I wanted to find out which of 10 crystals that contain calcium had a band gap of 6.874 eV, within 0.300 eV. The candidates were calculated one at a time with PBEsol+D3 in SIESTA.

Earlier calculations had given the formation energy for each candidate, as shown in the following table.

| candidate | structure | formation energy (eV/atom) |
|---|---|---|
| Ca6SiSnO2 | P4/mmm | -1.77 |
| CaCdF4 | Pmmn | -3.21 |
| Ca3SiO | Imma | -1.70 |
| Ca2AsBr | R-3m | -1.83 |
| CaF2 | Pnma | -4.27 |
| Ca2ZnN2 | I4/mmm | -1.07 |
| Ca2AsCl | R-3m | -1.89 |
| Ca2MgHgI2N2 | Cmm2 | -0.94 |
| CaF2 | Pnnm | -4.19 |
| Na3CaLuSe4 | P-43m | -1.24 |

Earlier results showed a trend for crystals that contain calcium: those with a higher formation energy mostly had a smaller band gap. This guided which candidate was tried.

For the first candidate, CaF2 (Pnma), the band gap was 7.849 eV. Because the result was too high, the search turned to a higher formation energy. CaF2 (Pnnm), with a formation energy of -4.19 eV/atom, gave 6.836 eV. This was the crystal that was being looked for, so the search ended.